**Finding the share of Zn replaced by Hg at which ZnTe (zinc blende) reaches a target entropy at 298 K**

At which share of Zn replaced by Hg does the entropy at 298 K of ZnTe (zinc blende) reach 49.81 J/(K·mol of atoms), within 0.60 J/(K·mol of atoms)? We answer this with PBEsol calculations in VASP 6.6.1. You can only run the calculation at the following settings: 0, 25, 50, 75 and 100 %.

At 50 %, the first calculation gives 46.96 J/(K·mol of atoms). Too low so far. Since one run says nothing about the direction, we add a run at 25 %. It gives 43.92 J/(K·mol of atoms). Fitting a straight line through the last two runs gives about 73 % for the target. The next run is therefore at 75 %, the nearest available setting, and gives 50.06 J/(K·mol of atoms). This lies within the tolerance of the target, so no further runs are needed.